This search concerns HfTiO4 (Pmmm). We want the biaxial strain in the (001) plane at which its band gap is 1.920 eV, within 0.007 eV. All runs use PBE in CP2K. The crystal structures were relaxed beforehand with another method, r2SCAN. Only the settings -2, -1, 0, +1 and +2 % can be used for the runs.

We start at +1 %. The result is 1.819 eV.

The result is below the target. To find the direction, we run at 0 %. This gives 1.855 eV.

From the last two runs, a straight line points to about −1.8 %. We use −2 %, the nearest available setting. The result is 1.922 eV.

We are close enough to 1.920 eV now, so we stop. In total we made three runs.

The following table gives each run from the steps above, in the order they were made.

| strain (%) | band gap (eV) |
|---|---|
| 1 | 1.819 |
| 0 | 1.855 |
| −2 | 1.922 |